Which of 10 crystals of two elements has a longitudinal speed of sound of 6.2 km/s, to within 0.1 km/s? The longitudinal speed of sound is calculated for one candidate at a time, with PET-OMat-S in UPET.

The table below lists the mean atomic mass of each candidate, which is already known.

| candidate | mean atomic mass (u) |
|---|---|
| Si3Sb4 (P6_3/m) | 82 |
| Al3Rh (R-3m) | 46 |
| Fe5Ni (C2/m) | 56 |
| Nb4C5 (I4/m) | 48 |
| SiO2 (P3_121) | 20 |
| Ni4Pt (R-3m) | 86 |
| Ni3Rh5 (Cmm2) | 86 |
| Cu3Pb (Pmmn) | 99 |
| MnCo6 (P-3m1) | 58 |
| FeNi3 (Cu3Au type) | 58 |

In earlier results for crystals of two elements, crystals with a higher mean atomic mass have usually had a lower longitudinal speed of sound. The search makes use of this trend. The first candidate is Si3Sb4, whose longitudinal speed of sound comes out at 3.4 km/s. Too low. A lower mean atomic mass should help, so Al3Rh is next, with a mean atomic mass of 46 u. It gives 6.0 km/s. Since the value is too low, we try SiO2, whose mean atomic mass is lower at 20 u. The result is 6.2 km/s. As this falls within the tolerance, the search ends with this crystal, after three runs in total.